Finding a target effective electron mass among crystals that contain gallium

Among 13 crystals that contain gallium, we seek one whose effective electron mass is 0.225 mₑ, to within 0.010 mₑ. Runs in GPAW with PBEsol give the effective electron mass candidate by candidate.

Earlier calculations give the minimum direct gap of each candidate:

| candidate | structure | minimum direct gap (eV) |
|---|---|---|
| Ga3AlAs4 | Amm2 | 0.63 |
| AlGa2As3 | I-4m2 | 0.81 |
| AlGa2As2P | I-4m2 | 1.32 |
| Al2Ga2SbAs3 | Amm2 | 0.34 |
| Ga4SeC2S | I-4 | 1.41 |
| GaInP2 | P3m1 | 0.69 |
| Al2GaSbAs2 | I-4m2 | 0.92 |
| Ga3In5Se8 | C2 | 0.59 |
| Na2Ga2Te3Se | Fmm2 | 0.54 |
| RbGaH4 | I-4m2 | 3.66 |
| GaSnF5 | Immm | 3.76 |
| AlGa4As5 | Cm | 0.67 |
| AlGaTeS2 | Imm2 | 2.00 |

The choice follows a trend seen in earlier results for crystals that contain gallium. Those with a larger minimum direct gap mostly have a larger effective electron mass.

The search begins with Ga3In5Se8, whose effective electron mass is 0.294 mₑ.

The result exceeds the target. We move to a smaller minimum direct gap and pick Al2Ga2SbAs3 (0.34 eV), which gives 0.058 mₑ.

By a straight line through the last two results, the target lies near a minimum direct gap of 0.52 eV. Closest among those left is Na2Ga2Te3Se with 0.54 eV, and it gives 0.226 mₑ.

This crystal is the one the search looks for, and the search ends after three runs.